### Tuning the mean nearest-neighbour distance of HfTa2Nb3C6 (Cm) by biaxial strain in the (100) plane

Calculations with PET-MAD-S 1.6 in UPET were used to determine at which biaxial strain in the (100) plane the mean nearest-neighbour distance of HfTa2Nb3C6 (Cm) came to 2.2229 Å, within 0.0020 Å. Only the settings -3, -1.5, 0, +1.5 and +3 % were available for the runs.

A first run was made at 0 % and gave 2.2338 Å.

Because stretching a crystal usually moves its atoms apart, and the value obtained so far was too high, the appropriate next setting was -1.5 %. It gave 2.2229 Å.

This met the target within the tolerance, which concluded the search.